The question is which strain along [001] under uniaxial stress gives AlTc2 (I4/mmm) a maximum zone-centre phonon frequency without LO shift of 352 cm⁻¹, within 1 cm⁻¹. It was answered by calculations with PBEsol in VASP 6.6.1. Calculations are available only at the following settings: -2.25, -1.5, -0.75 and 0 %.

The search begins at 0 %, which gives 346 cm⁻¹.

The first run sat at one end of the available settings and its value came out too low. That leaves only the settings on one side, so the next run uses −1.5 %, which gives 352 cm⁻¹. That is close enough to the target of 352 cm⁻¹, and the search ends.